## Matching a required effective electron mass within crystals that contain tin

The task in this entry is to find, among 12 crystals that contain tin, one whose effective electron mass is 0.168 mₑ within 0.020 mₑ. Each candidate is calculated separately with PBEsol in VASP.

From earlier calculations, the candidates have the band gaps shown here.

| candidate | structure | band gap (eV) |
|---|---|---|
| ZnHgSnTe3 | Cm | 0.542 |
| KYSn2O6 | Amm2 | 1.405 |
| BaTi2SnO6 | Imm2 | 1.422 |
| Ca2HfSnO6 | P4/mmm | 2.868 |
| Sr2SnO4 | Cmce | 2.975 |
| Mg2SnO4 | Pbam | 2.894 |
| Sr4Ca4Ge3Sn | Pm | 0.357 |
| SrTiSnPbO6 | P4/mmm | 1.771 |
| GeSn3O8 | P2/m | 0.872 |
| HfSiGeSnO8 | I-4 | 2.720 |
| Si5Sn3 | P-43m | 0.430 |
| Sn2SO3 | R-3m | 1.836 |

Earlier results for crystals that contain tin show that those with a larger band gap mostly have a larger effective electron mass, and I use this to guide the choice.

1. Ca2HfSnO6 comes first and gives 0.320 mₑ.
2. The value exceeds the target. Next comes Sn2SO3, with a smaller band gap of 1.836 eV, and it gives 0.286 mₑ.
3. Since the result lies above the target, I choose a candidate with a smaller band gap. It is KYSn2O6 (1.405 eV), and the result is 0.223 mₑ.
4. A straight line through the last two results puts the target at a band gap of about 1.029 eV. Of the candidates left, GeSn3O8 comes nearest with 0.872 eV, and it gives 0.181 mₑ.

This is the crystal I was looking for.